## Crystals of space group P2 screened for a given band gap

We searched 12 crystals of space group P2 for one with a band gap of 1.01 eV, within 0.10 eV, calculating the band gap of each candidate in turn with PBE+D3(BJ) in VASP.

The table below gives the formation energy for each candidate, taken from calculations made earlier.

```
candidate	formation energy (eV/atom)
HfTiI8	-1.14
ZrTiI8	-1.15
VSbBr8	-0.85
TiBr2Cl2	-1.52
HfTiCl8	-1.80
ZrHfI4Cl4	-1.58
ScTaCl8	-1.71
Al2AsPSe4S4	-0.43
HfSnF8	-3.00
TaInCl8	-1.30
YTaBr4Cl4	-1.63
Ta2AlBiSe8	-0.58
```

The choice of the next candidate followed earlier results for crystals of space group P2, in which a higher formation energy was mostly accompanied by a smaller band gap.

1. The calculation for the first candidate, ScTaCl8, gave 2.06 eV.
2. The result was above the target, and we moved to a higher formation energy with HfTiI8 (-1.14 eV/atom), which gave 1.00 eV.

This was the crystal in question, found after two runs.